One of 10 crystals of space group Cm that contain sulfur with a minimum direct gap of 1.749 eV, within a tolerance of 0.060 eV, is sought. The candidates are calculated in turn with LDA, using CP2K.

Values of the formation energy are available from earlier calculations for all candidates and are summarised in the following table.

```json
[
  {"candidate": "Mg4Se3S", "formation energy (eV/atom)": -1.24},
  {"candidate": "Sb2As2Te3S3", "formation energy (eV/atom)": -0.11},
  {"candidate": "Mo4Te2SeS5", "formation energy (eV/atom)": -0.81},
  {"candidate": "Mo4Te4Se3S", "formation energy (eV/atom)": -0.47},
  {"candidate": "Bi2Sb2Te3S3", "formation energy (eV/atom)": -0.19},
  {"candidate": "Ga4Se3S", "formation energy (eV/atom)": -0.61},
  {"candidate": "Sn2SeS3", "formation energy (eV/atom)": -0.45},
  {"candidate": "In4Se3S", "formation energy (eV/atom)": -0.53},
  {"candidate": "Al4Se3S", "formation energy (eV/atom)": -0.78},
  {"candidate": "Mg7HgSe2S6", "formation energy (eV/atom)": -1.22}
]
```

The selection makes use of the observation, from earlier results for crystals of space group Cm that contain sulfur, that a higher formation energy is mostly accompanied by a smaller minimum direct gap. The first candidate is Al4Se3S, for which a minimum direct gap of 1.419 eV is obtained. To raise the result, a crystal with a lower formation energy is required, and Mo4Te2SeS5, with -0.81 eV/atom, is selected. It gives 0.840 eV. The result obtained for Mo4Te2SeS5 does not follow the expected trend and moves away from the target. Hence the formation energy is not all that counts, and additional candidates are calculated. Since the value falls short of the target, a candidate with a lower formation energy is chosen, namely Mg4Se3S (-1.24 eV/atom). The calculation yields 2.449 eV. To lower the result, a crystal with a higher formation energy is required, and Mg7HgSe2S6, with -1.22 eV/atom, is selected. It gives 1.751 eV. The result lies within the tolerance of the target, so this is the crystal that was looked for, and the search is concluded after four runs.